Which of 12 crystals of space group R-3c that contain oxygen comes to a density of 5.14 g/cm³, within 0.10 g/cm³? Calculations with r2SCAN in VASP 6.6.1, made one candidate at a time, answer this.

The following table gives the known mean atomic mass for every candidate.

| candidate | mean atomic mass (u) |
|---|---|
| ScAlO3 | 24.0 |
| ScBiO3 | 60.4 |
| Li2Ta4O11 | 53.7 |
| AlInO3 | 38.0 |
| CrBO3 | 22.2 |
| In2O3 | 55.5 |
| Ga2O3 | 37.5 |
| Al2O3 | 20.4 |
| NaBiO3 | 56.0 |
| CdGeO3 | 46.6 |
| MgGeO3 | 29.0 |
| YGaO3 | 41.3 |

Earlier results show a tendency among crystals of space group R-3c that contain oxygen: a higher mean atomic mass mostly goes with a higher density. This served as a guide for the choice.

A first calculation for CdGeO3 gave 7.43 g/cm³. With the result too high, a lower mean atomic mass was called for, and CrBO3 (22.2 u) came next, giving 4.24 g/cm³. From the last two results, a linear estimate pointed to a mean atomic mass of about 29.1 u. Among the remaining candidates, MgGeO3 was closest, with 29.0 u, and its result was 4.45 g/cm³. The value was too low. Ga2O3 has a higher mean atomic mass (37.5 u) and gave 6.41 g/cm³. I found no crystal that meets the target of 5.14 g/cm³. Judging by the values obtained and by the rule used to choose candidates, the sought crystal would have a mean atomic mass from 29.0 u to 37.5 u. None of the candidates not yet computed lies in this interval. Of those computed, MgGeO3 came closest, with 4.45 g/cm³.